For ZnSnO2 (P4mm), which pressure brings the band gap to 2.04 eV, within 0.05 eV? We calculate it with HSE06@PBE, using GPAW 26.7.0. The crystal structures were relaxed beforehand with rev-vdW-DF2, a different method from the one used here. The settings we can actually compute are 0, 1.5, 3 and 6 GPa, and no others.

Run one, at 0 GPa: 2.29 eV. The first run used an end of the available range and gave a value above the target. Only settings on one side remain, so 1.5 GPa is run next. It gives 2.01 eV. That is within the tolerance, so the search stops here.